**Searching crystals that contain cadmium for a target formation energy**

We searched 11 crystals that contain cadmium for a formation energy of -0.5121 eV/atom (tolerance 0.0800 eV/atom), calculating one candidate after another with PBEsol in VASP 6.6.1. The table lists the known mean atomic mass of every candidate.

| candidate | mean atomic mass (u) |
|---|---|
| CdPb3Se2S2 (R3m) | 120 |
| In2Cd3GeO8 (Cm) | 55 |
| Cd2Cu2Ag2GeSnSe8 (C2) | 87 |
| Mg4CdO5 (Cm) | 29 |
| CaCd2SbP (P3m1) | 84 |
| Ca3CdF8 (Pm-3m) | 32 |
| CaCdBi4O12 (Pm) | 66 |
| Mg2Cd4SeS5 (P3m1) | 61 |
| CdGeSn4Se3S3 (P2/m) | 83 |
| CdZnS2 (P3m1) | 60 |
| Cd3BiP (Cmme) | 115 |

Earlier results for crystals that contain cadmium suggest that the formation energy is mostly higher where the mean atomic mass is higher, and the search uses this as a guide.

For Mg2Cd4SeS5, the first candidate, the formation energy is -0.8644 eV/atom. Since the value falls short, we chose CaCdBi4O12, with a higher mean atomic mass of 66 u, and obtained -1.1011 eV/atom. For CaCdBi4O12 the value went the wrong way despite the rule of thumb, which shows that the mean atomic mass does not decide everything. We carried on. Since the value falls short, we chose CaCd2SbP, with a higher mean atomic mass of 84 u, and obtained -0.4833 eV/atom. That identifies the crystal sought, and no further candidates are needed.